The question is which biaxial strain in the (001) plane brings the mean nearest-neighbour distance of CuAsS (Pnma) to 2.2621 Å, within 0.0010 Å. It is answered by PET-OMAD-S calculations carried out with UPET. Runs are available at -1, 0, +1 and +2 % and at no intermediate or further settings.

The first run, at 0 %, gives 2.2640 Å.

The result so far is too high. Since stretching a crystal usually moves its atoms apart, the next run used −1 %, which gave 2.2589 Å. The search ends without a setting that fits. Between −1 % and 0 %, two neighbouring settings, the result passes 2.2621 Å, yet neither is close enough. The best is 0 % at 2.2640 Å. Interpolating linearly gives about −0.4 % for the target.